The task is to find, among 8 crystals that contain chromium, a crystal whose elastic constant C12 is 248 GPa within 4 GPa. The calculations use LDA in VASP. They are done one candidate at a time.

Earlier calculations give the formation energy of each candidate. The table lists these values.

| candidate | structure | formation energy (eV/atom) |
|---|---|---|
| HfCrW2N2 | P4mm | -0.90 |
| Cr3Ge2 | P-6m2 | 0.04 |
| CrWMo2N4 | P-3m1 | -0.79 |
| MnCrAl2 | Heusler | -0.04 |
| MnCrGe2 | Heusler | 0.09 |
| Ti2MnCr | Heusler | -0.10 |
| VCr | CsCl type | -0.09 |
| Nb2Cr2CN | P4mm | -0.72 |

The trend holds within crystals that contain chromium. Earlier results link a higher formation energy to a lower elastic constant C12 in most cases. So the formation energy guides the choice.

We start with Cr3Ge2. The result is 185 GPa. We are below the target. We pick a crystal with a lower formation energy. That is Nb2Cr2CN, with -0.72 eV/atom, and it gives 247 GPa. That crystal meets the target of 248 GPa. The search ends after two runs.